Finding a crystal with a chosen effective electron mass among crystals of three elements

We search 10 crystals of three elements for an effective electron mass of 0.37 mₑ, within 0.04 mₑ, calculating one candidate at a time with mBJ in VASP. The geometry comes from another method: we relax each crystal structure with PBE before computing anything else.

Earlier calculations already give the minimum direct gap of each candidate, so we list them here.

```
candidate	structure	minimum direct gap (eV)
Si2PbC3	Imm2	1.29
InAlN2	R3m	1.34
LiGaO2	Pna2_1	5.28
AlInO3	Cm	3.32
TiGeO3	Amm2	2.54
NaLi3H4	Pmmm	5.78
Zn6CdO7	Imm2	2.15
ZnHgSe2	P3m1	0.92
GeSn3O8	Pmmm	2.04
ZrHfO4	P4/mmm	4.61
```

For crystals of three elements, earlier results tell us something useful: when the minimum direct gap is larger, the effective electron mass is mostly larger too. So we let the minimum direct gap steer the search.

Our first calculation, for NaLi3H4, gives an effective electron mass of 0.54 mₑ. Too high. We move to a smaller minimum direct gap and take LiGaO2, whose minimum direct gap is 5.28 eV. It gives 0.51 mₑ. A straight line through the last two results puts the target at a minimum direct gap of about 2.95 eV. Of the crystals left, AlInO3 comes nearest, at 3.32 eV, and gives 0.37 mₑ. That is the one we want, so we stop the search after three runs.